Target minimum direct gap for PbSe (rock salt): search over biaxial strain in the (001) plane

For PbSe (rock salt), the biaxial strain in the (001) plane giving a minimum direct gap of 0.220 eV within 0.010 eV is located by calculations with PBEsol in SIESTA. Calculations are available only at the following settings: -2, -1, 0, +1 and +2 %.

Run 1 is made at 0 % and gives 0.351 eV.

The result exceeds the target. To establish the direction, a second run is made at −2 %. It gives 0.219 eV. This is within the tolerance, and the search was stopped after two runs.